# Search for a target electron affinity among films with (110) faces

Which of 11 films with (110) faces has an electron affinity of 2.491 eV, within 0.100 eV? Candidates are calculated one at a time with PBE in GPAW. Structural relaxation had been carried out beforehand with LDA.

Values of the band gap from earlier calculations are available for the candidates and are summarised below.

| candidate | crystal structure | film | band gap (eV) |
|---|---|---|---|
| MgO(110) | zinc blende | 11.2 Å | 3.030 |
| InP(110) | – | 12 Å, P at the surface | 1.195 |
| In4Se3(110) | Pnnm | 9.3 Å | 0.206 |
| SiO2(110) | rutile | 14.7 Å | 3.969 |
| ZnSnSb2(110) | I-42d | 4.4 Å | 0.482 |
| CsCl(110) | CsCl type | 8.4 Å | 4.443 |
| ScAlN2(110) | P4/mmm | 6.4 Å | 1.343 |
| ZrSnS4(110) | Imma | 7.6 Å | 0.973 |
| GaPO4(110) | C222_1 | 4.8 Å | 4.598 |
| CsTl2Cl3(110) | – | 8 Å, Tl at the surface | 2.339 |
| CdO(110) | zinc blende | 14.2 Å | 0.304 |

The choice was guided by earlier results for films with (110) faces, in which a larger band gap mostly comes with a smaller electron affinity.

The first candidate is CsTl2Cl3(110), with an electron affinity of 3.703 eV.

Too high a value calls for a larger band gap. The next candidate, CsCl(110) with 4.443 eV, gives 0.959 eV.

A straight line through the last two results puts the target at a band gap of about 3.268 eV. Of the crystals left, MgO(110) comes nearest, at 3.030 eV, and gives 2.459 eV.

The result matches the target of 2.491 eV, so this is the crystal sought. The search took three runs.